## Searching crystals that contain oxygen for a chosen volume per atom

We want to find, among 10 crystals that contain oxygen, a crystal whose volume per atom is 14.016 Å³, allowing 0.100 Å³. The volume per atom is calculated for one candidate after another with r2SCAN in GPAW 26.7.0. The following table shows the mean atomic mass, which is known for every candidate.

| candidate | mean atomic mass (u) |
|---|---|
| BaYCu2O5 (P4/mmm) | 48 |
| LaNbPb2O6 (P4/mmm) | 74 |
| Sr2MgWO6 (Fm-3m) | 48 |
| ZnSnO2 (Pm) | 54 |
| In2CdSnO6 (P-6m2) | 56 |
| SrHf2PbO6 (P4/mmm) | 75 |
| LiInO2 (P-6m2) | 38 |
| Cd4SiSnO8 (F-43m) | 52 |
| BaCO3 (R3m) | 39 |
| ZrSn2Pb3O9 (Cmmm) | 73 |

Among crystals that contain oxygen, a higher mean atomic mass has mostly gone with a larger volume per atom in earlier results. We use this to decide which candidate to try. We start with Cd4SiSnO8, which gives 12.808 Å³. That is too low, so we turn to a crystal with a higher mean atomic mass: ZrSn2Pb3O9, whose mean atomic mass is 73 u. It gives 13.775 Å³. The value falls short, so we go to SrHf2PbO6, whose mean atomic mass of 75 u is higher. We obtain 14.065 Å³. So this is the crystal in question, and no further candidates need to be checked.